Search for the biaxial strain in the (001) plane that gives RuO2 (rutile) the wanted c-axis Drude plasma energy

At which biaxial strain in the (001) plane does the c-axis Drude plasma energy of RuO2 (rutile) reach 3.660 eV, within 0.004 eV? This was determined with PBEsol calculations in VASP. Only the settings 0, +1, +2 and +3 % were accessible in the calculations.

The search begins at 0 %, where the result is 3.669 eV. Here the opening run sat at a limit of the range and came out too high. The search therefore turns to the remaining side, where +2 % gives 3.599 eV.

With the target enclosed by the values at 0 % and +2 %, an intermediate setting, +1 %, is chosen, yielding 3.648 eV. Between the adjacent settings 0 % and +1 % the results enclose 3.660 eV without either lying within the tolerance. A linear estimate between them gives about +0.4 %. The closest of the computed results is 3.669 eV, obtained for 0 %.